At which pressure does the volume per atom of TaO2F (P4_2/mmc) reach 15.08 Å³, within 0.02 Å³? Calculations with PBE in SIESTA are used to answer this. Calculations are available at 0, 1.5, 3, 4.5 and 6 GPa and at no other settings.

The search opens with a run at 0 GPa, which gives 15.31 Å³. The value so far is too high. Since pressure lowers the volume per atom, the next setting is 3 GPa, which gives 15.07 Å³. Here the result agrees with the target of 15.08 Å³ to within the tolerance, and the search closes after two runs.